Screening crystals with the fluorite structure for a given mean nearest-neighbour distance

Using PW91 in GPAW, calculate the mean nearest-neighbour distance of 8 crystals with the fluorite structure one by one until one comes to 2.4776 Å within 0.0200 Å.

The table gives the mean atomic mass of every candidate, already known before the search.

```
candidate  mean atomic mass (u)
NiSi2                      38.3
HfO2                       70.2
MgF2                       20.8
LaH2                       47.0
BaF2                       58.4
TiO2                       26.6
PbF2                       81.7
ZrO2                       41.1
```

Past results for crystals with the fluorite structure: where the mean atomic mass is higher, the mean nearest-neighbour distance is mostly larger too. Choosing candidates on that basis. Run 1: NiSi2, with a mean nearest-neighbour distance of 2.3622 Å. Since the last result is too low, tried LaH2 (a higher mean atomic mass, 47.0 u) and got 2.4475 Å. That is below the target. Moved to a higher mean atomic mass with BaF2, at 58.4 u. Result: 2.7078 Å. Search closed without a match. Going by the results so far and the rule used to guide the search, the crystal sought should have a mean atomic mass between 47.0 u and 58.4 u, but none of the untried candidates falls in that range. Closest result: LaH2, at 2.4475 Å.